**Setting the volume per atom of BaYFeCuO5 (P4mm) by strain along [001] under uniaxial stress**

The aim is to find the strain along [001] under uniaxial stress at which BaYFeCuO5 (P4mm) has a volume per atom of 11.92 Å³ to within 0.02 Å³, using LDA in VASP. We can carry out calculations at -1.5, 0, +1.5 and +3 %, and at no other settings.

Starting at +3 %, we obtain 12.18 Å³. Stretching a crystal usually gives it more volume, as is well established. With the value too high, the search moves to +1.5 % and obtains 12.05 Å³. Drawing a straight line through the last two results suggests about 0.0 %. The nearest setting we can use is 0 %, giving 11.92 Å³. Close enough to 11.92 Å³, so the search is complete.